### What share of In replaced by Al brings In6As5P (Pm) to the wanted Young's modulus

At which share of In replaced by Al does the Young's modulus of In6As5P (Pm) reach 96.26 GPa, within 2.00 GPa? Calculations with PET-MAD-S 1.6 in UPET 0.3.1 answer this. Calculations can only be carried out at the following settings: 16.7, 66.7, 83.3 and 100 %.

At 16.7 %, the first calculation gives 71.53 GPa. Next comes 66.7 %, which gives 88.66 GPa. It is chosen because the first run, made at the extreme setting, gave a value that was too low, so only settings on the opposite side are left to try. A straight line through the last two runs reaches the target at about 89 %. The nearest available setting is 83.3 %, which gives 94.99 GPa. Since this value lies within the tolerance, no further run is needed.

Every calculation mentioned above appears in the table below, listed in the order it was run.

```
share replaced (%)  Young's modulus (GPa)
16.7                                71.53
66.7                                88.66
83.3                                94.99
```